For FeNi4Pd2Pt (Pmm2), at which biaxial strain in the (010) plane does the volume per atom come to 12.317 Å³ within 0.007 Å³? This is settled by PBEsol calculations in the unnamed plane-wave code. For reference, the available settings are -0.5, 0, +0.5 and +1 %, and no others.

At 0 % the calculation returns 12.267 Å³.

+0.5 % was chosen next because stretching a crystal usually gives it more volume and the last value was too low. It comes out at 12.317 Å³. This meets the target of 12.317 Å³ to within the tolerance, and the search ends.